Among 14 crystals that contain scandium, we look for one whose formation energy equals −0.4754 eV/atom to within 0.1000 eV/atom. The formation energy is calculated with LDA in CP2K, one candidate after another.

The table below gives the volume per atom of every candidate, taken from earlier calculations.

\begin{tabular}{lr}
\hline
candidate & volume per atom (Å³) \\
\hline
YSc3InN5 (R3m) & 11.8 \\
ScAg (CsCl type) & 18.7 \\
Y6ScAlN8 (C2/m) & 12.9 \\
ScAlGaInAs4 (Pm) & 24.7 \\
ScInO3 (R3c) & 11.9 \\
ScAl2InO6 (P-3m1) & 10.4 \\
YScAlN3 (I4mm) & 11.4 \\
ScGaS3 (P3m1) & 20.1 \\
Sc2GeTe4 (R-3m) & 28.6 \\
Sc2Se3 (R-3m) & 22.6 \\
ScGeSbS4 (I-4m2) & 20.8 \\
ScBiSb2Te6 (R3m) & 31.0 \\
Sc4AlN5 (R-3m) & 10.3 \\
YScIn2N4 (P3m1) & 15.2 \\
\hline
\end{tabular}

Our choice is guided by earlier results for crystals that contain scandium, in which a larger volume per atom mostly went along with a higher formation energy. The search opens with ScGaS3, whose calculated formation energy is −1.4755 eV/atom. As the last result is too low, we pick Sc2GeTe4, whose volume per atom of 28.6 Å³ is larger, and find −0.3074 eV/atom. Since the result is too high, ScAlGaInAs4 comes next. Its volume per atom of 24.7 Å³ is smaller. The calculation gives −0.4227 eV/atom. This crystal thus meets the target of −0.4754 eV/atom within the tolerance, and the search is complete after three runs.